Setting the lattice parameter c of ZnGa4CdO8 (C2/m) by adjusting the share of Ga replaced by Al

Question: at which share of Ga replaced by Al does the lattice parameter c of ZnGa4CdO8 (C2/m) reach 5.99 Å, within 0.01 Å? Calculations with MACE-MPA-0 in MACE answer it. We can run at 0, 25, 50, 75 and 100 % only.

Starting at 25 % gives 5.96 Å. That is too low, and one run does not show which way to go, so a second run follows at 50 %: 5.91 Å.

A straight line through the two latest runs hits the target at about 10 %. At 0 %, the nearest available setting, the result is 6.01 Å. No setting meets the target 5.99 Å. The neighbouring settings 0 % and 25 % bracket it without either result falling within tolerance, and 0 % comes closest with 6.01 Å. Linear interpolation between them puts the target near 10 %.